Tuning the volume per atom of InAs (rock salt) through the biaxial strain in the (111) plane

To find the biaxial strain in the (111) plane at which InAs (rock salt) attains a volume per atom of 22.51 Å³, within 0.03 Å³, we performed a series of SCAN calculations with GPAW. Since runs are possible only at -0.8, 0, +0.8 and +1.6 %, the answer is restricted to these values.

At 0 %, the initial run gives 22.70 Å³.

It is known that stretching a crystal usually gives it more volume. As the current result was too high, this pointed to -0.8 % as the next setting, and the run there gave 22.51 Å³.

This value lies within the tolerance, so the search was complete after two runs.